# Locating the biaxial strain in the (0001) plane that sets the density of Te (P3_121)

The aim was to find the biaxial strain in the (0001) plane that brings the density of Te (P3_121) to 6.420 g/cm³, within 0.009 g/cm³. The calculations used PBE+D3(BJ) in VASP. No setting other than 0, +0.8, +1.6 and +2.4 % is accessible to the calculations.

A first calculation at +0.8 % yielded 6.549 g/cm³. So far the result is too high. It is known that stretching a crystal usually lowers its density. The search therefore moves to +2.4 %. There the value is 6.425 g/cm³. This meets the tolerance. In total, the search required two runs.